Finding the uniaxial strain along x that gives Ti (hcp) a chosen pressure

We want the pressure of Ti (hcp) to equal 3.3 GPa, within 0.1 GPa. The setting we vary is the uniaxial strain along x. Each run is a PBE calculation in the unnamed plane-wave code. Keep in mind that only a few settings are available. They are -3, -2.5, -1.5, -1, -0.5, +0.5, +1, +1.5, +2, +2.5 and +3 %.

Let us start with +1 %. The result is -1.1 GPa. The current value is too low. Here the physics helps, since stretching a crystal lowers the pressure in it. The next setting is therefore +0.5 %. It gives -0.5 GPa. Draw a straight line through the last two runs. It reaches the target at about -2.67 %. The nearest available setting is -2.5 %, which gives 2.9 GPa. A linear estimate from the last two runs points to about -2.85 %. We cannot use that exact value. The closest setting is -3 %, and it gives 3.5 GPa. The search ends without a match. The target is 3.3 GPa. It lies between the results for -3 % and -2.5 %, which are neighbouring settings. Neither result is within the tolerance. -3 % comes closest, with 3.5 GPa. By linear interpolation, the target would be reached at about -2.83 %.